We determine the pressure at which the change in volume per atom of MgCu2 (cubic Laves) reaches -5.42 % to within 0.30 %, using PBE calculations in Quantum ESPRESSO 7.5. Runs are available exclusively at 3, 6, 9 and 12 GPa, and no intermediate settings were examined.

An initial run at 9 GPa yields -7.57 %. This falls short of the target, and a single run does not indicate the direction of change, so a second run is performed at 12 GPa, giving -9.54 %.

From a linear estimate through the last two points, the target should lie at roughly 5.7 GPa. At 6 GPa, the closest available setting, we obtain -5.30 %. This value meets the target within the tolerance, and no further calculations are required.